At which biaxial strain in the (100) plane does the density of NbAl3Mo4 (P4/mmm) reach 7.53 g/cm³, to within 0.01 g/cm³? We answer this with r2SCAN calculations in VASP 6.6.1. The set of possible settings is limited to -1.5, -1, -0.5 and 0 %.

The first run, at 0 %, gives 7.35 g/cm³. The current result is too low. We know that stretching a crystal usually lowers its density, so we move to -0.5 %, and the value there is 7.41 g/cm³.

A linear estimate from the last two runs puts the target near -1.50 %. We run at -1.5 %, the closest setting available, and get 7.52 g/cm³. That is within the tolerance, which ends the search after three runs.